Volume per atom of In3SbP2 (I-4m2) as a function of biaxial strain in the (110) plane

Task: find the biaxial strain in the (110) plane that brings the volume per atom of In3SbP2 (I-4m2) to 29.442 Å³ (tolerance 0.020 Å³). Method: PET-OMat-S, program: UPET 0.3.1. The set of settings for which results can be obtained is limited to -1.5, -1, -0.5 and 0 %.

Starting at 0 % gives 29.590 Å³.

The current result is too high. It is known that stretching a crystal usually gives it more volume. The search therefore moves to −0.5 %, which yields 29.443 Å³. This meets the target 29.442 Å³ within the tolerance. The search ends, having taken two runs.